# Tuning the density of NbVSiC (R3m): a search over biaxial strain in the (0001) plane

This entry records a search for the biaxial strain in the (0001) plane that brings the density of NbVSiC (R3m) to 5.964 g/cm³, with a tolerance of 0.004 g/cm³. Each run uses PET-OMat-S in UPET. The settings open to calculation are limited to -1.5, -1, -0.5 and 0 %.

The search begins at 0 %, which gives 5.879 g/cm³. At this stage the result is too low. It is known that stretching a crystal usually lowers its density, so the search moved to −0.5 %, which gave 5.911 g/cm³. A straight line through the last two runs reaches the target at about −1.33 %. The nearest available setting is −1.5 %, which gives 5.965 g/cm³. As this is within the tolerance around the target, the search ends.